Dependence of the lattice parameter c of La3NbO7 (Cmcm) on share of La replaced by Y

At which share of La replaced by Y does the lattice parameter c of La3NbO7 (Cmcm) come to 7.5221 Å, within 0.0200 Å? We answer this with r2SCAN calculations in VASP. Calculations are available only at 0, 33.3, 50, 83.3 and 100 %.

At 0 %, the first calculation yields 7.7779 Å.

The first run sat at the edge of the available settings and exceeded the target. The search therefore moved inward to 50 %, where the result was 7.6433 Å.

The linear estimate from the last two runs places the target near 95 %. We run at 100 %, the closest available setting, and obtain 7.4635 Å.

Drawing a straight line through the last two results gives about 84 % for the target. At 83.3 %, the nearest setting available, the result is 7.5257 Å.

The result meets the target of 7.5221 Å within the tolerance, ending the search after four runs.